Target volume per atom search across crystals of space group I-42d

Goal: find which of 9 crystals of space group I-42d has a volume per atom of 10.61 Å³, within 0.30 Å³. We calculate the volume per atom one candidate at a time with MACE-MPA-0+D3(BJ) in MACE. Each candidate comes with a known mean atomic mass, as follows:

```
candidate,mean atomic mass (u)
LiGaSe2,58.7
MgSiN2,20.1
LiGaTe2,83.0
NaAlSe2,52.0
AlCuTe2,86.4
AgGaS2,60.4
ZnSnP2,61.5
LiInTe2,94.2
In2AsP,83.9
```

Within crystals of space group I-42d, earlier results show that a higher mean atomic mass mostly means a larger volume per atom. The search relies on this rule for these crystals only.

LiInTe2 goes first, with a volume per atom of 31.61 Å³. Too high. We pick MgSiN2 with a lower mean atomic mass of 20.1 u and obtain 10.54 Å³. That matches 10.61 Å³, and the search ends with this crystal after two runs.